Task: search 11 crystals that contain selenium for a density of 6.729 g/cm³ within 0.100 g/cm³, running MACE-MPA-0 in MACE 0.3.16 for one candidate at a time. Known beforehand is the mean atomic mass of every candidate:

```
candidate,structure,mean atomic mass (u)
Al3GaSe6,R3,62.45
CaCu2GeSe2S2,C2,57.73
Mg6Cd2Hg2TeSeS8,Pm,61.74
Pd4Se5S3,R3,76.39
Zn6SeS5,C2/m,52.63
NaLi3TiSe4,P-43m,45.28
Mg3SnPb2Se6,C2/m,89.99
GeBi2Te2Se2,Pmm2,129.10
GeSnSe4,P2_1/c,84.54
Sn3SeS2,I4/mmm,83.20
TaSbSe4,Cmmm,103.10
```

Guide: in earlier results for crystals that contain selenium, the density is mostly higher where the mean atomic mass is higher.

We start with Pd4Se5S3: 6.543 g/cm³.

Too low, so the next pick has a higher mean atomic mass: GeSnSe4, 84.54 u, giving 5.119 g/cm³.

The value for GeSnSe4 is further off than before, against the rule of thumb. Mean atomic mass is not all that matters, and the search continues. To bring the value up, we choose a higher mean atomic mass. GeBi2Te2Se2 has 129.10 u and gives 6.684 g/cm³.

This is the crystal sought, found after three runs.